Selecting among crystals that contain magnesium a crystal with a chosen band gap

We wish to identify which of 9 crystals that contain magnesium comes within 0.200 eV of a band gap of 3.799 eV. Each candidate is calculated separately in VASP with LDA. Earlier calculations have already given the formation energy of every candidate. These values are collected in the following table.

```
candidate    structure  formation energy (eV/atom)
SrMg4Al          P-6m2                      0.0311
Mg2Co3Ni3C2       P4mm                     -0.1931
Mg2TiGeO6           R3                     -2.9473
MgF2            rutile                     -3.8250
MgZn5O6           P3m1                     -1.9353
MgTiN2            P3m1                     -1.5292
Mg3ZnTe4         P-4m2                     -0.7151
Mg3Cu5O8            Pm                     -1.5075
Tm4MgHgS8        F-43m                     -1.6061
```

It helps to know a trend seen in earlier results for crystals that contain magnesium: a higher formation energy usually comes with a smaller band gap. We rely on this trend when picking candidates.

We begin with MgZn5O6. Its band gap comes out as 1.038 eV. Since the value is too low, the next candidate should have a lower formation energy. We take MgF2 (-3.8250 eV/atom) and find 7.098 eV. If we draw a straight line through the last two results, we expect the target near a formation energy of -2.7963 eV/atom. The closest remaining crystal is Mg2TiGeO6 (-2.9473 eV/atom), which yields 3.281 eV. In summary, the search closes without a result. The results so far and the guiding rule point to a formation energy between -3.8250 eV/atom and -2.9473 eV/atom, but no untried candidate lies in that range. Across three runs, the closest value was 3.281 eV, obtained for Mg2TiGeO6.